This part of the data set records a search for the biaxial strain in the (001) plane that brings the volume per atom of VMnBe (Ama2) to 10.61 Å³, to within 0.01 Å³, using calculations with PBEsol in VASP. Because runs are possible only at 0, +0.5, +1 and +1.5 %, any setting outside this list lies beyond what the data set can address.

Starting at 0 %, the value obtained is 10.41 Å³. The value so far was too low, and since stretching a crystal usually gives it more volume, the search moved to +0.5 %, which gave 10.48 Å³. According to a linear estimate based on the last two runs, the target is reached at about +1.43 %. The nearest available setting is +1.5 %, where the result is 10.61 Å³. As this lies within the tolerance of the target, the search ended at this point.